The task is to find which of 11 crystals that contain lanthanum has a Debye temperature of 390 K, within 10 K. The Debye temperature is calculated for one candidate at a time with MACE-MPA-0 in MACE 0.3.16.

Values of the mean nearest-neighbour distance, known from earlier calculations, are available for every candidate:

| candidate | mean nearest-neighbour distance (Å) |
|---|---|
| LaAs (rock salt) | 3.102 |
| LaAl7Au3 (R-3c) | 2.675 |
| LaLuBiP (R3m) | 2.958 |
| LaYBr3Cl3 (P-6) | 2.935 |
| LaCu3S3 (R-3) | 2.430 |
| La2ScGaO6 (P4/mmm) | 2.128 |
| La2ZrTiO7 (Cmc2_1) | 2.047 |
| La2LuInO6 (R3) | 2.234 |
| KLaZr2O6 (P4/mmm) | 2.249 |
| La3Sb2S (P-3m1) | 3.136 |
| LaYTe3 (P3m1) | 3.155 |

The choice of candidate follows a trend from earlier results for crystals that contain lanthanum: where the mean nearest-neighbour distance is larger, the Debye temperature is mostly lower.

The search starts with LaAs, which gives 285 K.

Too low. The next candidate, LaAl7Au3, has a smaller mean nearest-neighbour distance of 2.675 Å and gives 336 K.

The linear estimate from the last two results is a mean nearest-neighbour distance of about 2.223 Å. The closest remaining candidate is La2LuInO6, with 2.234 Å. It gives 332 K.

The rule of thumb fails for La2LuInO6, whose result is further from the target. Other factors besides mean nearest-neighbour distance play a part, and the search continues. To raise the result, the search moves to a smaller mean nearest-neighbour distance, choosing La2ZrTiO7 (2.047 Å). Its result is 387 K.

The result is close enough to the target, and the search stops at this crystal.